**Matching a desired bulk modulus within a set of crystals that contain nitrogen**

To find a crystal among 13 crystals that contain nitrogen whose bulk modulus is 186.86 GPa, within 6.00 GPa, we run PET-MAD-S 1.6 calculations in UPET 0.3.1 for one candidate at a time.

Earlier calculations give the volume per atom for every candidate, as listed in the following table.

<table>
<tr><th>candidate</th><th>structure</th><th>volume per atom (Å³)</th></tr>
<tr><td>Y5GaN6</td><td>P3m1</td><td>16.311</td></tr>
<tr><td>YGaN2</td><td>P-4m2</td><td>14.559</td></tr>
<tr><td>La3AlN</td><td>Pm-3m</td><td>26.071</td></tr>
<tr><td>NbMo3C2N2</td><td>P3m1</td><td>10.486</td></tr>
<tr><td>Y2ScAlN4</td><td>R3m</td><td>12.213</td></tr>
<tr><td>GaIn2N3</td><td>Imm2</td><td>14.073</td></tr>
<tr><td>Al2In4As3N3</td><td>Cm</td><td>19.291</td></tr>
<tr><td>Hf2TiC2N</td><td>P3m1</td><td>11.492</td></tr>
<tr><td>Lu4AlGaIn4N10</td><td>Pm</td><td>12.022</td></tr>
<tr><td>HfGaN2F</td><td>P-6m2</td><td>11.993</td></tr>
<tr><td>HfTi2NbN4</td><td>P2/m</td><td>10.358</td></tr>
<tr><td>HfTiN</td><td>Pmn2_1</td><td>13.766</td></tr>
<tr><td>Zr5TiN6</td><td>C2/m</td><td>11.776</td></tr>
</table>

The choice is guided by a trend seen in earlier results for crystals that contain nitrogen: a larger volume per atom mostly comes with a lower bulk modulus. The first candidate is NbMo3C2N2, and its bulk modulus comes out as 264.76 GPa. The result is too high. Following the rule of thumb, we pick Y5GaN6, which has a larger volume per atom of 16.311 Å³, and obtain 126.83 GPa. A straight line through the last two results puts the target at a volume per atom of about 13.776 Å³. Of the remaining candidates, HfTiN comes nearest with 13.766 Å³, and it gives 184.35 GPa. This crystal is the one we were looking for, found after three runs.